Selecting from crystals of two elements by maximum zone-centre phonon frequency without LO shift

We search 11 crystals of two elements for a maximum zone-centre phonon frequency without LO shift of 301.3 cm⁻¹, within 20.0 cm⁻¹, with one CHGNet 0.3.0 calculation in the chgnet package per candidate. The mean atomic mass of each candidate is already known:

| candidate | structure | mean atomic mass (u) |
|---|---|---|
| MgPd | CsCl type | 65.4 |
| NbB2 | P6/mmm | 38.2 |
| CsAu | CsCl type | 164.9 |
| SiSn | wurtzite | 73.4 |
| Si3Sn | P3m1 | 50.7 |
| SnO2 | P4_2/nmc | 50.2 |
| Ga2Au | antifluorite | 112.1 |
| IrRu | WC type | 146.6 |
| CaAl2 | cubic Laves | 31.3 |
| Mg2Ni | antifluorite | 35.8 |
| LaGa2 | P6/mmm | 92.8 |

Since earlier results for crystals of two elements show that a higher mean atomic mass mostly goes with a lower maximum zone-centre phonon frequency without LO shift, the choice follows this trend.

For the first candidate, MgPd, the maximum zone-centre phonon frequency without LO shift is 138.9 cm⁻¹. Since the result is too low, we turn to a lower mean atomic mass and take CaAl2 (31.3 u). It gives 304.5 cm⁻¹. This crystal matches the target of 301.3 cm⁻¹ within tolerance and is the one sought, found after two runs.